The aim is to find the pressure at which ZnS (wurtzite) has a density of 4.570 g/cm³, within 0.020 g/cm³. Method: PET-OMAD-S in UPET 0.3.1. Runs are possible only at the following settings: 0, 2.5, 5 and 7.5 GPa.

First run: 0 GPa, result 4.208 g/cm³. 2.5 GPa comes next, because pressure raises the density and the value so far is too low. It gives 4.338 g/cm³. A straight line through the two latest runs points to about 7.0 GPa. The run at 7.5 GPa, closest to it, gives 4.566 g/cm³. The result lies within the tolerance, so no further run is needed.